Tuning the basal-plane phonon-limited resistivity at 300 K of NbN (NiAs type) by pressure

Target: a basal-plane phonon-limited resistivity at 300 K of 16.55 μΩ cm for NbN (NiAs type), with a tolerance of 0.20 μΩ cm. The setting to vary is the pressure, and the calculations use r2SCAN in the unnamed plane-wave code. The settings available for the runs are 0, 4, 8 and 12 GPa, and no others.

At 0 GPa, the first result is 19.67 μΩ cm. The value from the first run, made at the extreme setting, is too high. With only one direction left, we take 4 GPa next. The result is 18.51 μΩ cm. A linear estimate based on the last two runs gives 10.8 GPa. Next is 12 GPa, the closest available setting, with a result of 16.53 μΩ cm. This is within the tolerance, so the search ends here.